Goal: find the biaxial strain in the (001) plane at which Cd2Bi2S4IBr (Cm) has a band gap of 1.76 eV within 0.01 eV, using optB88-vdW calculations in CP2K. All crystal structures had been relaxed with r2SCAN before these calculations. At settings other than 0, +1.2, +2.4 and +3.6 %, no runs can be done.

A first calculation at +1.2 % returns 1.70 eV. That is too low, and one run does not show which way to go, so a second run follows at 0 %. It gives 1.76 eV. The target of 1.76 eV is met within the tolerance, and the search is complete after two runs.